The search concerned NbVC (P3m1): at which biaxial strain in the (11-20) plane would its volume per atom be 13.0 Å³, within 0.1 Å³? It was carried out with PBEsol in VASP 6.6.1. No settings other than 0, +1.5, +3 and +4.5 % could be used for the runs.

The value obtained in the first run, at 0 %, was 12.2 Å³. The value obtained so far was too low. Since stretching a crystal usually gives it more volume, the next run used +1.5 %, which gave 12.5 Å³.

By a linear estimate through the last two points, the target lay at about +4.0 %. At +4.5 %, the nearest setting that could be used, the result was 13.1 Å³. This result met the target of 13.0 Å³ within the tolerance, which ended the search after three runs.